## LuAlGa2S6 (R3): finding the biaxial strain in the (0001) plane that gives the wanted density

The task is to find the biaxial strain in the (0001) plane that brings the density of LuAlGa2S6 (R3) to 4.55 g/cm³, within 0.01 g/cm³. Calculations with MACE-MPA-0+D3(BJ) in MACE answer it. We restrict the search to 0, +1.5, +3 and +4.5 %, since the setup allows runs at these settings only.

The first result is 4.47 g/cm³, at +3 %. The result so far is too low. Since stretching a crystal usually lowers its density, the search moves to 0 %, which gives 4.63 g/cm³. A straight line through the last two runs reaches the target at about +1.5 %. The nearest available setting is +1.5 %, and it gives 4.55 g/cm³. That meets the tolerance, and the search for 4.55 g/cm³ ends here.